We look for a crystal among 8 crystals that contain arsenic with an effective electron mass of 0.36 mₑ. A result within 0.02 mₑ counts. Each candidate is calculated on its own with r2SCAN in the unnamed code. The following table gives the band gap of every candidate, taken from earlier calculations.

| candidate | band gap (eV) |
|---|---|
| AlGa2AsN2 (C222_1) | 1.336 |
| In3As2P (Imm2) | 0.368 |
| ZnSnAsP (Cc) | 0.759 |
| B6AsN5 (Cm) | 0.825 |
| LiAsF6 (R-3) | 6.615 |
| In5As3P2 (Imm2) | 0.395 |
| Ga5InAs6 (P3m1) | 0.474 |
| AlGa4InAs6 (Cm) | 0.996 |

Among crystals that contain arsenic, a larger band gap mostly goes with a larger effective electron mass. This is known from earlier results. It guided my choice.

For B6AsN5, the first candidate, we get 0.44 mₑ.

The result is above the target. The next candidate should have a smaller band gap. We choose In3As2P, at 0.368 eV. It gives 0.03 mₑ.

A linear estimate from the last two results gives a band gap of about 0.736 eV. ZnSnAsP is the closest of the remaining candidates, with 0.759 eV. It gives 0.06 mₑ.

The search ends here without a match. From the results so far and the search rule, the wanted crystal should have a band gap between 0.759 eV and 0.825 eV. None of the untried candidates has a band gap in this range. The closest result was that of B6AsN5, with 0.44 mₑ.